We look for the biaxial strain in the (100) plane that gives SiGeO4 (P2_12_12) a maximum zone-centre phonon frequency without LO shift of 860 cm⁻¹, within 3 cm⁻¹, using PBEsol calculations in VASP 6.6.1. The available runs cover -1.2, 0, +1.2 and +2.4 % and nothing in between.

The search opens at 0 %, where the result is 840 cm⁻¹. To see which way the value moves after a first result that is too low, we add a run at +2.4 % and obtain 805 cm⁻¹. The last two results, joined by a straight line, suggest about -1.4 %. At -1.2 %, the nearest setting on offer, the value is 858 cm⁻¹. With the target reached within the tolerance, no further runs are needed. In total the search took three runs.